Which of 9 crystals that contain gallium has a band gap of 0.48 eV, within 0.06 eV? I calculate the band gap candidate by candidate with PBE+D4 in VASP 6.6.1. The table lists the known mean atomic mass of each candidate.

```
candidate          mean atomic mass (u)
AlGaIn2O6 (P-6m2)                    42
GaP (zinc blende)                    50
GaInP2 (P-4m2)                       62
Ga2In2SbP3 (Amm2)                    73
GaCuTeSe (P4/mmm)                    85
GaSe (NiAs type)                     74
GaAs (wurtzite)                      72
Ga3InN4 (P3m1)                       48
GaB3As4 (P-43m)                      50
```

For crystals that contain gallium, earlier results show the mean atomic mass and the band gap mostly moving in opposite directions: a higher mean atomic mass, a smaller band gap. I choose the candidates with this in mind.

The first candidate is GaCuTeSe, which gives 0.00 eV.

The last value is too low. I continue with GaSe, whose mean atomic mass of 74 u is lower, and get 0.00 eV.

The value is below the target. I move to GaInP2, whose mean atomic mass is lower (62 u), and obtain 0.98 eV.

The linear estimate points to a mean atomic mass of about 68 u. I take GaAs, whose mean atomic mass of 72 u is nearest among the remaining ones, and get 0.48 eV.

The result is close enough to 0.48 eV, so this crystal is my answer.